To answer at which biaxial strain in the (001) plane the Fermi velocity of Pd (fcc) reaches 2.76 ×10⁵ m/s within 0.01 ×10⁵ m/s, runs with PW91 in SIESTA 5.4.2 are carried out. Only the settings -3, -2, -1 and 0 % were available for the runs.

With -3 % as the first setting, the result is 2.88 ×10⁵ m/s. A value that is too high at an end of the range leaves just one direction to go. So the search moves to -2 %. This run gives 2.80 ×10⁵ m/s. The last step went the right way but not far enough, so the next run is at -1 %, further on. It gives 2.75 ×10⁵ m/s. Since this result is close enough to the target of 2.76 ×10⁵ m/s, the search ends.